This search sought the shear strain between [1-100] and [11-20] giving HfSeS (P3m1) a band gap of 0.39 eV, within 0.01 eV. All runs used PBE+D3(BJ) with VASP. Runs were possible only at 0, +1.5, +3 and +4.5 %.

A first calculation at 0 % returned 0.54 eV. The search opened at an extreme setting. The value there exceeded the target, so the next run moved inward to +3 %, which yielded 0.39 eV. This was close enough to 0.39 eV to end the search. In total it took two runs.